This search runs through 10 crystals of space group P4mm, one PBEsol calculation in VASP at a time, until a band gap of 0.902 eV, within 0.100 eV, turns up. A prior relaxation with r2SCAN fixes the crystal structures used here. The following table gives the known mean atomic mass of each candidate.

```
candidate    mean atomic mass (u)
PbZrO3                       69.3
Sr2NbPbO6                    57.1
Zn3Pb3Se4S2                  99.8
SrZrO3                       45.4
Ba3HfTi2O9                   55.3
Be3Pb3Se4S2                  85.7
ZrSnO3                       51.6
Mg3Pb3Se4S2                  89.5
CaZrO3                       35.9
Hg3Pb3Se4S2                 133.6
```

The search draws on a trend in earlier results for crystals of space group P4mm. Those with a higher mean atomic mass mostly show a smaller band gap.

The search starts with SrZrO3. Its band gap is 3.282 eV.

Since the value lies above the target, we choose Mg3Pb3Se4S2 for its higher mean atomic mass, 89.5 u. Its result is 0.948 eV.

Mg3Pb3Se4S2 gives 0.948 eV, close enough to 0.902 eV, so we stop here.